For SrTiO3 (P4mm), we search for the pressure that gives a lattice parameter c of 3.914 Å, within 0.006 Å, using LAK as implemented in VASP 6.6.1. We compute this quantity only at 0, 5, 10, 15 and 20 GPa.

At 0 GPa, the calculation yields 3.948 Å. With the current value too high, we turn to 10 GPa, because pressure usually shortens the lattice parameters. This run yields 3.880 Å. From a linear estimate, the target lies at about 5.0 GPa. The nearest setting we can use is 5 GPa, and it yields 3.911 Å. This result lies within the tolerance, and the search ends.